### Setting the uniaxial stress of MgZnO2 (P4mm) through the choice of strain along [001] under uniaxial stress

Target: a uniaxial stress of -1.43 GPa for MgZnO2 (P4mm), give or take 0.30 GPa. The setting to find is the strain along [001] under uniaxial stress. Calculations are done with PBEsol in VASP 6.6.1. The available settings are -1.5, -0.75, +0.75 and +1.5 %. There are no runs at any other setting.

First run, at +0.75 %: 1.43 GPa.

Current value: too high. The physics says that more stretching needs more tensile stress, so the next setting is -1.5 %, and it yields -3.25 GPa.

Draw a straight line through the last two points: it hits the target near -0.62 %. We take -0.75 %, the closest setting, and get -1.57 GPa.

That meets the target of -1.43 GPa within the tolerance, which ends the search.